Which pressure gives In5As2P3 (R3m) a lattice parameter c of 51.0971 Å, within 0.0800 Å? We answer this with PW91 calculations in SIESTA. Runs are available at 0, 1.5, 3 and 6 GPa and at no other setting, so the answer must be one of these.

At 0 GPa, our first run yields 52.6783 Å. The last value is too high, and pressure usually shortens the lattice parameters. So we step to 3 GPa, where the calculation returns 51.8250 Å.

A linear estimate from the last two runs points to about 5.6 GPa. We run at 6 GPa, the closest setting we have, and get 51.1345 Å. That value lies close enough to the target, 51.0971 Å, and we stop after three runs.